Goal: a density of 5.16 g/cm³, within 0.20 g/cm³. Candidates: 11 crystals of space group Immm. Method: PBE in GPAW 26.7.0, one candidate per run. The table below gives the known mean atomic mass of each candidate.

| candidate | mean atomic mass (u) |
|---|---|
| YAl6Cu6 | 48.6 |
| Sn3Sb2As | 112.4 |
| TaNb2CN2 | 67.8 |
| SiGe2SnO8 | 35.0 |
| ScAl6Cu6 | 45.2 |
| InAgBi2 | 160.2 |
| ZrNbGe2 | 82.3 |
| Mg2CdO3 | 34.8 |
| CoNi2Si6 | 38.3 |
| ZnPb2Se3 | 119.4 |
| InNi2Sb | 88.5 |

Among crystals of space group Immm, earlier results link mean atomic mass and density. A higher mean atomic mass mostly means a higher density. We pick candidates on that basis.

First candidate: YAl6Cu6. Result: 5.47 g/cm³. The result is above the target. We pick a crystal with a lower mean atomic mass. This is CoNi2Si6, at 38.3 u. It gives 4.83 g/cm³. Linear estimate for the mean atomic mass: about 43.6 u. Nearest remaining candidate: ScAl6Cu6, with 45.2 u. Result: 5.23 g/cm³. This is the crystal we were looking for.